Calculations with PET-MAD-S 1.6 in UPET are used to locate the biaxial strain in the (001) plane at which the mean nearest-neighbour distance of TiGa (P4/mmm) equals 2.801 Å to within 0.002 Å. Runs are available only at -2.4, -1.2, 0, +1.2 and +2.4 %.

The first run, at 0 %, gives 2.797 Å.
The current value is too low, and stretching a crystal usually moves its atoms apart. This points to +1.2 % as the next setting. It gives 2.801 Å.
The search is complete after two runs, since this value is within the tolerance.